### Selection by volume per atom from crystals that contain lead

This section searches 12 crystals that contain lead for a volume per atom of 12.5 Å³ ± 0.6 Å³. Calculations use LDA in VASP, one candidate at a time.

Mean atomic mass of the candidates, known in advance:

| candidate | mean atomic mass (u) |
|---|---|
| LaAlPb (I4_1md) | 124 |
| Pb4TeS3 (Pm-3m) | 132 |
| Pb2SeS (R3m) | 131 |
| TaPb2BiO6 (P4/mmm) | 90 |
| PbTiO3 (I4/mcm) | 61 |
| TaInPb2O6 (P4/mmm) | 81 |
| ZrTi2Pb3O9 (P4mm) | 64 |
| ZrNbPb2O6 (P4/mmm) | 69 |
| TiPbSeO2 (P4/mmm) | 73 |
| TiTaPb2O6 (P4/mmm) | 74 |
| ZrAl2PbO6 (R32) | 45 |
| V6SnPb (Pm-3) | 79 |

Among crystals that contain lead, a higher mean atomic mass has mostly gone with a larger volume per atom in earlier results, and the search uses this. The search starts with PbTiO3, which gives 11.8 Å³. The result falls short of the target. The next choice, ZrTi2Pb3O9, has a higher mean atomic mass of 64 u and gives 12.7 Å³. The result matches 12.5 Å³, so this crystal is the one sought. The search ends after two runs.